Setting the strain along [110] under uniaxial stress to reach a target volume per atom in Ti3AlN (Pm-3m)

This section finds the strain along [110] under uniaxial stress that gives Ti3AlN (Pm-3m) a volume per atom of 14.25 Å³, within 0.01 Å³. All runs used SevenNet-l3i5 as implemented in SevenNet. Only 0, +1, +2 and +3 % are available as settings for the runs.

At 0 %, the result is 14.09 Å³. The current result is too low. Because stretching a crystal usually gives it more volume, the search moved to +2 %, which gave 14.19 Å³. A straight line through the last two runs points to about +3.2 %. The run at +3 %, the nearest setting, gives 14.24 Å³. This is within the tolerance, and the search ends.